Among 9 crystals that contain rhodium, we looked for one with a volume per atom of 10.4 Å³, allowing 0.2 Å³, and evaluated the candidates one by one with PBE+U in VASP. The table gives the known mean atomic mass of every candidate.

| candidate | structure | mean atomic mass (u) |
|---|---|---|
| CdCoRhO4 | Pnma | 48.3 |
| EuRh6Si4 | P-6m2 | 80.2 |
| MnRh3O6 | Cmmm | 46.0 |
| Eu2ErRh2Ge2 | Pbcm | 117.5 |
| Gd3Rh9Si2Sn3 | P-62m | 106.5 |
| NiRhF5 | Cmcm | 36.7 |
| Mn2Rh2Bi2O9 | Pbam | 58.5 |
| GdRh4C | P6/mmm | 96.8 |
| Ba3VRhO6 | C2/c | 60.2 |

Among crystals that contain rhodium, a higher mean atomic mass has mostly gone with a larger volume per atom in earlier results, and this guides which candidate to try.

We started with Gd3Rh9Si2Sn3, which gives 17.5 Å³.

The result exceeds the target, so the next choice was CdCoRhO4, with its lower mean atomic mass of 48.3 u. It gives 10.4 Å³.

The target, 10.4 Å³, is thus matched within the tolerance, and the search ends with this crystal after two runs.